Question: at which biaxial strain in the (0001) plane does the volume per atom of Na2TaNbO6 (R3) reach 13.785 Å³, within 0.040 Å³? Calculations with PBE in CP2K answer it. Runs are available only at -2, -1, 0, +1 and +2 %.

Run 1 at 0 % gives 13.391 Å³. The value is too low, and stretching a crystal usually gives it more volume. So +2 % comes next. It gives 13.794 Å³. That is close enough to 13.785 Å³. Search done after two runs.